For MgZn2CdTe4 (Cm), the volume per atom is to be brought to 32.56 Å³, within 0.04 Å³, by choice of biaxial strain in the (001) plane. Each run is a calculation with PBE in VASP. The set of settings for which results can be obtained is limited to 0, +0.75, +1.5 and +2.25 %.

The first run, at 0 %, gives 32.33 Å³.
The current result is too low. It is known that stretching a crystal usually gives it more volume. The search therefore moves to +0.75 %, which yields 32.58 Å³.
The result lies within the tolerance, and the search stops here, after two runs.
The interpolated setting for exactly 32.56 Å³ is about +0.690 %.